This search concerned the pressure needed for MgSiO3 (Cmcm) to reach a median optical transition energy of 16.65 eV, within 0.01 eV. The median optical transition energy was calculated with TASK, using VASP. The crystal structures had been relaxed with HSE06 before these calculations were made. Runs were possible at 0, 1.5, 3 and 4.5 GPa and at no intermediate or further settings.

The first run, at 0 GPa, gave 16.48 eV. Since the first run was at the limit of the range and gave too low a value, every remaining candidate lay on one side of it. The following run used 3 GPa and returned 16.62 eV. Since the last step had not gone far enough, the search continued in the same direction to 4.5 GPa, which gave 16.69 eV. No setting met the tolerance. The neighbouring settings 3 GPa and 4.5 GPa bracketed the target of 16.65 eV, and the nearer result came from 3 GPa, at 16.62 eV. Linear interpolation between them placed the target at about 3.6 GPa.